## Which of the crystals that contain iron has the wanted density

This search looks among 10 crystals that contain iron for one with a density of 13.536 g/cm³, within 0.200 g/cm³. Candidates are calculated one by one with MACE-MPA-0 in MACE.

The table below gives the mean atomic mass of each candidate, which is already known.

```
candidate   structure  mean atomic mass (u)
Fe2Co4SiSb       R-3m                    62
CeFeCoGe2       I-4m2                    80
La2ScFeO6      P4/mmm                    47
Mn3GaFe3Si        R3m                    54
Fe2CoNi          Pmmm                    57
Fe2Co3Pt3        Fmmm                   109
FeNi4CuS8       F-43m                    44
LaFe4P12         Im-3                    43
Mn2FeSnO6          R3                    38
MnFe4Pd5         P2/m                    81
```

We choose candidates using a trend in earlier results for crystals that contain iron. In these, the density is mostly higher when the mean atomic mass is higher. First, FeNi4CuS8 is calculated. The result is 4.774 g/cm³. The result is below the target. The next choice is Fe2Co3Pt3, with a higher mean atomic mass of 109 u. It gives 13.645 g/cm³. Fe2Co3Pt3 meets the target with 13.645 g/cm³. This took two runs.